Using Quantum ESPRESSO 7.5 with PBE, I searched for the biaxial strain in the (0001) plane at which the density of CdGeN2 (P3m1) comes to 6.254 g/cm³, within 0.020 g/cm³. The runs are limited to the following settings: 0, +1, +2 and +3 %.

Starting point 0 %, result 6.312 g/cm³.

Stretching a crystal usually lowers its density. Given that the value is too high, +1 % is the sensible next setting, and it gives 6.219 g/cm³. The target of 6.254 g/cm³ lies between the results for 0 % and +1 %, which are neighbouring settings, but neither result is within the tolerance. The closest is +1 %, with 6.219 g/cm³. A straight line between the two results reaches the target at about +0.6 %.